The task is to find, among 11 crystals of four elements, one with a mean nearest-neighbour distance of 2.5832 Å to within 0.0300 Å. Candidates are calculated one by one with PBE in VASP 6.6.1.

For all candidates the mean atomic mass is available in advance:

| candidate | structure | mean atomic mass (u) |
|---|---|---|
| ZrInNiAu | P4mm | 115 |
| Mg6TeSe2S3 | P4/mmm | 44 |
| MgCuSeS | Pmm2 | 50 |
| YPbPO | P4/mmm | 86 |
| MnBiSO2 | P4mm | 66 |
| Ga2In3As2P3 | Cm | 73 |
| AlFe3Mo3Ge | Pm | 69 |
| Ge2Bi2Te3S2 | Cm | 112 |
| BaSrRhO4 | I4mm | 56 |
| Sr2CaTi2O7 | I4mm | 35 |
| GaIn3Ag3Sb | Pm | 107 |

Within crystals of four elements, earlier work shows that a larger mean nearest-neighbour distance is mostly found together with a higher mean atomic mass, and candidates are chosen accordingly.

The first calculation, for ZrInNiAu, yields 2.8190 Å.

With the result above the target, YPbPO follows, having a mean atomic mass of 86 u, which is lower. Its result is 2.7521 Å.

The result exceeds the target. The next candidate is therefore AlFe3Mo3Ge, whose mean atomic mass is lower at 69 u, and it yields 2.5897 Å.

This crystal meets the target within the tolerance and is the one sought, found after three runs.